To identify which of 10 crystals of space group F-43m has a density of 9.373 g/cm³ within 0.100 g/cm³, we compute the density of individual candidates sequentially with r2SCAN in VASP. The candidates and their known mean atomic mass are listed as follows.

| candidate | mean atomic mass (u) |
|---|---|
| TiNbCo4 | 62.8 |
| MgAgAuSn | 112.0 |
| Li2AuBi | 105.0 |
| InNi2Cu | 73.9 |
| BaNaLaTeO6 | 52.3 |
| KBaHfNbO6 | 54.4 |
| Mn2CoGe | 60.4 |
| Li2AlPd | 36.8 |
| InAgAuPd | 131.5 |
| Li2GaAu | 70.1 |

Among crystals of space group F-43m, previous calculations indicate that a higher mean atomic mass generally accompanies a higher density, and the selection is made accordingly.

1. For the first candidate, Li2GaAu, the calculation yields 7.957 g/cm³.
2. This result is too low, so a crystal with a higher mean atomic mass is chosen next: InNi2Cu, with a mean atomic mass of 73.9 u. It gives 9.428 g/cm³.

This crystal is therefore the one sought, and the search ends after two runs.